# Finding a target effective electron mass among crystals of space group R3m

We search 13 crystals of space group R3m for an effective electron mass of 0.31 mₑ, within 0.04 mₑ. Each candidate is calculated in turn with r2SCAN in the unnamed plane-wave code. The minimum direct gap of each candidate is known from earlier calculations. The values are listed below.

| candidate | minimum direct gap (eV) |
|---|---|
| Al5Sb3P2 | 0.770 |
| Ga3In2As2P3 | 0.588 |
| Al2GaIn2As5 | 0.628 |
| KNaNb2O6 | 2.769 |
| Be3CdTe2S2 | 1.811 |
| Mg4CdSe2S3 | 2.704 |
| ScZn3InO6 | 1.842 |
| AlInP2 | 1.930 |
| Zn5Cd2Te7 | 1.353 |
| NbCu3Se3S | 2.027 |
| LiYTe2 | 2.349 |
| MgZnSe2 | 2.232 |
| Zn2Cd3Te5 | 1.202 |

Among crystals of space group R3m, earlier results link a larger minimum direct gap to a larger effective electron mass in most cases. This guides the search.

The search begins with Al2GaIn2As5, which gives an effective electron mass of 0.07 mₑ. The result is too low. We turn to a larger minimum direct gap and choose Al5Sb3P2 (0.770 eV). It yields 0.18 mₑ. This is too low. So a crystal with a larger minimum direct gap is next: Zn2Cd3Te5, with a minimum direct gap of 1.202 eV. It gives 0.10 mₑ. Zn2Cd3Te5 does not follow the rule of thumb. Its result is further from the target. Other factors besides the minimum direct gap must matter. We go on. Since the result is too low, Be3CdTe2S2 comes next. Its minimum direct gap of 1.811 eV is larger. The calculation gives 0.30 mₑ. This is the crystal that was looked for. The search took four runs.